The task is to find the pressure at which the volume per atom of HfTiPb2O6 (P4/mmm) reaches 12.807 Å³, within 0.020 Å³. We answer it with PBEsol calculations in VASP 6.6.1. Calculations are available only at 0, 1.5, 3, 4.5 and 6 GPa, so the answer has to be chosen from among these settings.

We begin at 0 GPa and obtain 13.001 Å³. As the value we have is too high, we use the fact that pressure lowers the volume per atom to decide where to go next. This points to 3 GPa, for which the calculation gives 12.798 Å³. That is close enough to the target, and the search is complete after two runs.